### Finding a crystal with a chosen formation energy among crystals that contain cadmium

Among 13 crystals that contain cadmium, which one reaches a formation energy of -0.801 eV/atom, within 0.070 eV/atom? We calculate the formation energy with MACE-MPA-0+D3(BJ) in MACE, candidate by candidate.

The mean nearest-neighbour distance of every candidate is known from earlier calculations. Here they are.

| candidate | structure | mean nearest-neighbour distance (Å) |
|---|---|---|
| ZnCdPbO4 | Pmma | 2.077 |
| CdBiS2Cl | Pnma | 2.620 |
| MgCdS2 | P3m1 | 2.465 |
| Cd3S3O10 | P2_1 | 1.666 |
| ZnCdH4O4 | P2/m | 1.222 |
| CdHgS2 | F-43m | 2.551 |
| Mg2ZnCdO4 | R3m | 2.155 |
| CdCu2GeTe4 | I-4 | 2.597 |
| Y2ZrCdO6 | P2_1/c | 2.155 |
| Mg2Cd4SeS5 | P3m1 | 2.504 |
| MgZnCd2Se4 | P3m1 | 2.559 |
| CdAgPO4 | Cmcm | 1.768 |
| Zn5Cd3O8 | Pm | 2.022 |

For crystals that contain cadmium, mean nearest-neighbour distance and formation energy tend to rise together. A larger mean nearest-neighbour distance mostly means a higher formation energy. This trend steers the search. The search begins with Mg2Cd4SeS5, which gives -0.926 eV/atom. The result is too low. MgZnCd2Se4 has a larger mean nearest-neighbour distance, namely 2.559 Å. It comes out at -0.756 eV/atom. This crystal is the one sought. The search took two runs.